# Finding the strain along [111] under uniaxial stress that gives Hf4BC3 (Pm-3m) a chosen mean nearest-neighbour distance

Let's find the strain along [111] under uniaxial stress at which the mean nearest-neighbour distance of Hf4BC3 (Pm-3m) hits 2.3728 Å, within 0.0006 Å. We use SIESTA with BLYP for each run. Keep in mind that runs are possible only at 0, +0.8, +1.6 and +2.4 %, and at no other setting.

The first run is at +0.8 %, and it gives 2.3760 Å. The value so far is too high. We know that stretching a crystal usually moves its atoms apart, so the next setting should be on the side this points to. That is 0 %, and it gives 2.3725 Å. This is close enough to 2.3728 Å, and we can stop after two runs.